### Searching crystals that contain silicon for a wanted effective electron mass

The question is which of 9 crystals that contain silicon has an effective electron mass of 3.76 mₑ, within 0.01 mₑ. The effective electron mass is calculated for one candidate at a time with PBEsol+D3 in SIESTA 5.4.2. Structural relaxation was done beforehand with PBEsol.

Earlier calculations already give the band gap for every candidate. These values are collected in the following table.

| candidate | band gap (eV) |
|---|---|
| MgZnSiO4 (I2_12_12_1) | 3.435 |
| Si4Ge3SnC8 (R3m) | 1.168 |
| Si6SnC7 (R3m) | 0.374 |
| Si2CO6 (C222) | 5.928 |
| ZnSiO3 (Imm2) | 2.650 |
| SiO2 (Ima2) | 6.811 |
| Si2GeSnO8 (Cmm2) | 2.188 |
| Si4GeSn3C8 (R3m) | 0.803 |
| Si3N4 (Fd-3m) | 3.226 |

The choice is guided by earlier results for crystals that contain silicon. In these, crystals with a larger band gap mostly also have a larger effective electron mass.

I start with Si3N4, which gives 0.37 mₑ. Too low, so I pick SiO2, whose band gap is larger at 6.811 eV. Its result is 3.76 mₑ. This is the crystal that was looked for, so the search ends here.